Matching a target minimum direct gap within crystals that contain zinc

Which of 10 crystals that contain zinc comes to a minimum direct gap of 1.1 eV, give or take 0.1 eV? To find out, LDA (VWN) calculations in FLEUR are run for one candidate at a time. The crystal structures used here had been relaxed beforehand with PBE.

The mean atomic mass of every candidate is already known and is listed below.

| candidate | mean atomic mass (u) |
|---|---|
| Zn4Te3Se (P3m1) | 90 |
| CdZnS2 (P-4m2) | 60 |
| MgZnGa4O8 (F-43m) | 35 |
| Li6ZnO4 (P4_2/nmc) | 16 |
| Sr2ZnMoO6 (Fm-3m) | 43 |
| MgZnO2 (Cmmm) | 30 |
| Zn5HgS6 (P3m1) | 60 |
| Zn5CdS6 (P3m1) | 53 |
| ZnBeO2 (I-42d) | 27 |
| MgZnSe2 (P3m1) | 62 |

Earlier results for crystals that contain zinc point to a tendency for the minimum direct gap to be smaller when the mean atomic mass is higher, and the search makes use of this.

The crystal Zn4Te3Se comes first, and its minimum direct gap turns out to be 0.4 eV.

The value is too low, which points to a lower mean atomic mass. The next choice, CdZnS2 at 60 u, yields 1.1 eV.

With this the result falls inside the tolerance, which identifies the crystal that was looked for.